How the volume per atom of Hf3TiO8 (I-42m) depends on pressure: status of the search

I am looking for the pressure at which the volume per atom of Hf3TiO8 (I-42m) comes to 10.146 Å³ (within 0.030 Å³), using PBEsol in Quantum ESPRESSO. For this question I am limited to the settings 0, 4, 8, 12 and 16 GPa, and I cannot place runs between them.

At 0 GPa I get 10.751 Å³. The value so far was too high. Since pressure lowers the volume per atom, I moved to 4 GPa, on the side this points to, and obtained 10.553 Å³. From a straight line through the two most recent points, the target should be near 12.2 GPa. Running at 12 GPa, the closest available setting, gives 10.206 Å³. The direction was right, but the step was too short. The next run, further on at 16 GPa, gives 10.052 Å³. The results for 12 GPa and 16 GPa, two neighbouring settings, bracket the target of 10.146 Å³, but both are outside the tolerance, so the search ends without a match. My closest result is 10.206 Å³, for 12 GPa. A straight line between the two results meets the target at about 13.6 GPa.